Target: a volume per atom of 16.776 Å³ for ZrMoP2 (Imm2), within 0.005 Å³. To get there, the strain along [001] under uniaxial stress is changed and each run is calculated in SIESTA with optB88-vdW. Runs can be done only at 0, +0.5, +1 and +1.5 %.

Beginning with 0 %, the value comes out at 16.704 Å³.
So far the value is too low. Known from physics: stretching a crystal usually gives it more volume. Next run uses +0.5 % and gives 16.740 Å³.
Drawing a straight line through the two latest results points to roughly +1.00 %. At +1 %, the nearest setting, the value is 16.776 Å³.
That is within the tolerance of the target, so the search stops here.